Searching crystals that contain sulfur for a target elastic constant C11

Among 11 crystals that contain sulfur, which one has an elastic constant C11 of 82.7 GPa, to within 5.0 GPa? Each candidate is calculated in turn with SevenNet-0, using SevenNet.

The following table gives the volume per atom for each candidate, as found in earlier calculations.

```
candidate  structure  volume per atom (Å³)
Li2ZnSnS4        I-4                 21.87
BeS         wurtzite                 14.48
Zn3Se2S        I-4m2                 22.46
In4CdSb4S        R3m                 34.59
Hf2SN2         P-3m1                 14.34
Ni2CuS4       spinel                 15.52
ZrPbS2F2        P4mm                 17.45
SrS2          I4/mcm                 24.39
SrZrS2F2        P4mm                 16.73
Ca3GeS         Pm-3m                 29.17
Cr2NiS4       spinel                 16.21
```

For crystals that contain sulfur, previous calculations suggest that as the volume per atom rises, the elastic constant C11 tends to fall. We choose the next candidate on that basis.

The search begins with SrZrS2F2, for which the result is 144.1 GPa. The value lies above the target, and the next choice is therefore Zn3Se2S, with a larger volume per atom of 22.46 Å³. Its result is 102.1 GPa. From a straight line through the two most recent results, we need a volume per atom of about 25.11 Å³. SrS2, with 24.39 Å³, is the closest of the remaining candidates and gives 65.8 GPa. After three runs, the search stops without a match. Judging by the results so far and the rule that guided the search, the crystal we want should have a volume per atom between 22.46 Å³ and 24.39 Å³, but none of the untried candidates falls in that range. The closest result was that of SrS2, at 65.8 GPa.